For Si5Ge9 (R3m), the mean nearest-neighbour distance depends on biaxial strain in the (0001) plane. The aim is a value of 2.4031 Å, within 0.0020 Å. The calculations are done with Tersoff in LAMMPS 22 Jul 2025. The settings at which a calculation may be performed are restricted to -1.6, -0.8, 0, +0.8 and +1.6 %.

At +1.6 %, the first run yields 2.4156 Å.

So far the result was too high. It is known that stretching a crystal usually moves its atoms apart. That pointed to 0 % as the next setting. The run gave 2.4021 Å. The value is close enough to the target. No further runs are needed.